Target maximum gap near the Fermi level within chlorine-doped crystals

The question is which of 12 chlorine-doped crystals has a maximum gap near the Fermi level of 3.358 eV, within 0.100 eV. The maximum gap near the Fermi level is calculated for one candidate at a time with PBEsol in VASP.

The change in volume per atom of every candidate is known from earlier calculations. It is listed below.

| candidate | crystal structure | defect | change in volume (%) |
|---|---|---|---|
| AlGaO3 | R3 | Cl-doped, cell of 40 atoms | 5.04 |
| CsAgO | I4/mmm | Cl-doped, cell of 36 atoms | 3.18 |
| MnS | R-3m | Cl-doped, cell of 28 atoms | -0.26 |
| Li3NbS4 | P-43m | Cl-doped, cell of 32 atoms | 0.08 |
| ScTaO4 | I-4m2 | Cl-doped, cell of 30 atoms | 2.75 |
| SnSiO4 | P2_1 | Cl-doped, cell of 24 atoms | 4.98 |
| Zn2TeSe | P-4m2 | Cl-doped, cell of 32 atoms | 1.15 |
| AlCuSe2 | I-42d | Cl-doped, cell of 32 atoms | 1.14 |
| MgZnAl4O8 | F-43m | Cl-doped, cell of 28 atoms | 6.04 |
| SiC | P6_3mc | Cl-doped, cell of 32 atoms | 4.01 |
| Al3GaO6 | R3 | Cl-doped, cell of 40 atoms | 4.92 |
| Mg3ZnTe2S2 | Cmm2 | Cl-doped, cell of 32 atoms | 1.70 |

For chlorine-doped crystals, the change in volume per atom and the maximum gap near the Fermi level tend to rise together. A larger change in volume per atom usually means a larger maximum gap near the Fermi level. The search uses this pattern.

First, Cl-doped AlCuSe2 is calculated. It gives 0.641 eV. The result falls short. Next comes Cl-doped MgZnAl4O8, with a larger change in volume per atom of 6.04 %. The calculation gives 3.917 eV. If the last two results are joined by a straight line, the target corresponds to a change in volume per atom of roughly 5.20 %. Among those not yet calculated, Cl-doped AlGaO3 (5.04 %) is nearest, and the result is 3.300 eV. This is the crystal sought. The search stops after three runs.